## The strain along [110] under uniaxial stress at which TiCoSb (half-Heusler) attains a prescribed uniaxial stress

This search seeks the strain along [110] under uniaxial stress for which the uniaxial stress of TiCoSb (half-Heusler) equals 3.66 GPa within 0.50 GPa. All runs are PET-MAD-S 1.6+D3(BJ) calculations in UPET. Only the settings -2.4, -1.2, +1.2 and +2.4 % are available for calculation.

A first calculation at -2.4 % gives -5.04 GPa. The search has so far given a value that is too low. We used the fact that more stretching needs more tensile stress to choose the next setting. That setting is -1.2 %. The result is -2.49 GPa. A linear estimate from the last two runs places the target near +1.7 %. The run at +1.2 %, the nearest available setting, gives 2.40 GPa. The target has not yet been reached in this direction. The next run is at +2.4 % and gives 4.73 GPa. The search ends without a setting that meets the tolerance. The two neighbouring settings +1.2 % and +2.4 % bracket the target of 3.66 GPa. Their results both lie outside the tolerance. The closest result is 4.73 GPa, obtained with +2.4 %. Interpolating linearly between them gives about +1.8 %.